At which biaxial strain in its plane does the maximum zone-centre phonon frequency without LO shift of WSeS (single layer) come to 428.4 cm⁻¹, within 0.7 cm⁻¹? We run GFN1-xTB calculations in tblite 0.8.0 to find out. At present the workflow accepts just the settings -1.5, -0.75, 0, +0.75 and +1.5 %.

We begin with a run at 0 %, which gives 422.3 cm⁻¹.

Since the value is too low and one point gives no direction, we make a second run at -1.5 %. It yields 429.9 cm⁻¹.

The target lies between the results at -1.5 % and 0 %, so we run -0.75 % next, which lies between them. It gives 426.2 cm⁻¹.

Neither -1.5 % nor -0.75 % reaches the tolerance, although 428.4 cm⁻¹ lies between their results. The search therefore stops with -1.5 % as the nearest setting, giving 429.9 cm⁻¹, and estimates by a straight line that the target falls at about -1.20 %.

For reference, the table below gives each run described so far, in the order of execution.

| strain (%) | max. phonon at Γ, no LO shift (cm⁻¹) |
|---|---|
| 0 | 422.3 |
| -1.5 | 429.9 |
| -0.75 | 426.2 |